We search for the biaxial strain in the (001) plane that sets the mean nearest-neighbour distance of GaAlN2 (Cm) to 1.897 Å within 0.001 Å. Each run uses PET-MAD-S 1.6 in UPET 0.3.1. Calculations are available only at -2.4, -1.6, -0.8 and 0 %.

The initial setting is 0 %. It yields 1.903 Å. The current result is too high. It is known that stretching a crystal usually moves its atoms apart. This points to −0.8 %, which yields 1.898 Å. The search is complete after two runs, as this result lies within the tolerance.